# Picking out one of the crystals of four elements by its bulk modulus

Which of these 10 crystals of four elements has a bulk modulus of 59.32 GPa, within 5.00 GPa? I calculated the bulk modulus one candidate at a time with PET-MAD-S 1.6 in UPET 0.3.1.

We already have the volume per atom for all candidates from earlier calculations:

```
candidate           volume per atom (Å³)
Be2Cd3Se4S (I-4m2)                 22.93
Mg6TeSeS4 (P3)                     24.88
GaIn2Te2Se (Immm)                  27.08
Lu4AsPSe3 (P-6m2)                  25.67
TiW2Si5Ge (I4mm)                   13.76
Zr2NbCN2 (Imm2)                    11.98
AlGaIn2P4 (Cm)                     22.89
AlInSbN (Cm)                       20.10
Y2ScGaN4 (P2/m)                    12.60
Mg2Cd2TeS3 (Pm)                    26.34
```

For crystals of four elements, previous results show the bulk modulus is mostly lower where the volume per atom is larger. We use this to pick the next candidate.

1. Candidate 1 is GaIn2Te2Se, with a bulk modulus of 42.87 GPa.
2. The result is below the target, so the next candidate should have a smaller volume per atom. Mg6TeSeS4 has 24.88 Å³ and comes out at 51.37 GPa.
3. The last two results, joined by a straight line, point to a volume per atom of about 22.82 Å³. Among the candidates left, AlGaIn2P4 is nearest, with 22.89 Å³, and gives 71.29 GPa.
4. A linear estimate from the two most recent results suggests a volume per atom of approximately 24.09 Å³. The nearest remaining candidate is Be2Cd3Se4S, with 22.93 Å³, which yields 59.78 GPa.

That matches the target of 59.32 GPa, and the search is done after four runs.